# Screening crystals of space group Pmc2_1 by band gap

Which of 10 crystals of space group Pmc2_1 has a band gap of 3.245 eV, within 0.100 eV? We calculate the band gap for one candidate at a time, using PBEsol in SIESTA. Before we begin, it helps to see what is known. Earlier calculations give the following mean nearest-neighbour distances for the candidates.

| candidate | mean nearest-neighbour distance (Å) |
|---|---|
| GaInN2 | 2.008 |
| Pd2SiGe | 2.467 |
| CoNiSi2 | 2.262 |
| LiTeH | 2.073 |
| NiPdSi2 | 2.330 |
| LiInSnO4 | 2.077 |
| LiHSe | 1.872 |
| CoNi3Si4 | 2.269 |
| LiHS | 1.753 |
| Zn2TeSe | 2.514 |

Earlier results for crystals of space group Pmc2_1 show that those with a larger mean nearest-neighbour distance mostly have a smaller band gap. We use this to guide the choice.

We start the search with GaInN2 and obtain 0.496 eV. Too low. To bring the value up, we move to a smaller mean nearest-neighbour distance. The next candidate is LiHS with 1.753 Å, and it gives 3.213 eV. This crystal meets the target of 3.245 eV. The search took two runs.